Adjusting pressure to reach a set minimum direct gap for Pb2TeSe (R-3m)

Calculations with AM05 in SIESTA serve to determine the pressure at which Pb2TeSe (R-3m) reaches a minimum direct gap of 0.574 eV, within 0.005 eV. The accessible settings are limited to 0, 0.5, 1 and 2 GPa, and no intermediate values can be run.

A first run at 0 GPa yields 0.625 eV.

With the first run at the end of the available range and its result too high, all remaining candidates lie on one side. 1 GPa is tried next and gives 0.576 eV.

The search is complete, since this value is within the tolerance.